This section searches 12 crystals that contain yttrium for a band gap of 1.504 eV ± 0.200 eV. Calculations use LDA in VASP, one candidate at a time. All structures had been relaxed beforehand using PBE.

Mean atomic mass of the candidates, known in advance:

```
candidate         structure  mean atomic mass (u)
YScO3              P6_3/mmc                    36
YAlO3      cubic perovskite                    33
YSc2Al3O9              Cmmm                    27
Y5Si3C             P6_3/mcm                    60
YAl4GaN6                 C2                    29
YScSi2O7                 C2                    27
YSc2N3                 Cmcm                    37
LaYO3                  P3m1                    55
YSc2InN4               C2/m                    44
YNb                      Cm                    91
RbYCr2O6             P4/mmm                    37
YGa3N4                   Pm                    44
```

The choice of the next candidate follows a trend seen in earlier results for crystals that contain yttrium: a higher mean atomic mass mostly comes with a smaller band gap. YSc2InN4 is calculated first. Result: 0.844 eV. Below target. A candidate with a lower mean atomic mass is taken: YSc2N3, mean atomic mass = 37 u, giving 0.410 eV. For YSc2N3, the deviation from the target increased despite the trend in mean atomic mass. The rule of thumb does not hold in every case. Since the value is below the target, YSc2Al3O9 is chosen for its lower mean atomic mass (27 u). Result: 1.520 eV. The result matches 1.504 eV, so this crystal is the one sought. The search ends after three runs.